Using r2SCAN in the unnamed plane-wave code, we search for the pressure that gives NaInTe2 (I4/mcm) a density of 5.540 g/cm³, within 0.020 g/cm³. Only the settings 0, 0.5, 1 and 2 GPa were available for the calculations.

The first run, at 1 GPa, gives 5.344 g/cm³. The value so far is too low. Since pressure raises the density, the next setting should lie on the side that corrects this, so we try 2 GPa, which gives 5.532 g/cm³. Since the result now agrees with the target within the tolerance, no further runs are needed.